Band gap of crystals of space group Cm: search for a target value

Among 11 crystals of space group Cm, one with a band gap of 0.796 eV, to within 0.100 eV, is sought. Each candidate is calculated in turn with HSE06 in VASP. The crystal structures were relaxed beforehand with PBE. For each candidate, the mean atomic mass is known in advance:

```
candidate       mean atomic mass (u)
Sc2AlIn2BN6                     36.8
GeSnS2                          63.9
YSc2AlN4                        32.7
SnPbTeS                        121.4
Ge6Sn3Te3Se4S2                  86.4
Na2Bi2TeS3                      86.0
SiGe2C3                         34.9
TiSiN2O                         24.0
Ge2SnTe3                       107.8
Si4SnC5                         29.1
NaLiTaNbO6                      40.0
```

Among crystals of space group Cm, a higher mean atomic mass has mostly gone with a smaller band gap in earlier results. The search uses this to pick the next candidate.

The first candidate is YSc2AlN4, with a band gap of 1.470 eV. The target lies below this value, so NaLiTaNbO6, at a higher mean atomic mass of 40.0 u, is calculated next: 5.106 eV. Against expectation, NaLiTaNbO6 gives a value further from the target. The mean atomic mass is not the whole story, and further candidates follow. With the value too high, the next candidate is SnPbTeS, with a higher mean atomic mass (121.4 u). It yields 0.660 eV. A linear estimate from the last two results gives a mean atomic mass of about 118.9 u. Of the remaining candidates, Ge2SnTe3 (107.8 u) is closest. It yields 0.732 eV. The crystal matches the target of 0.796 eV. The search ends after four runs.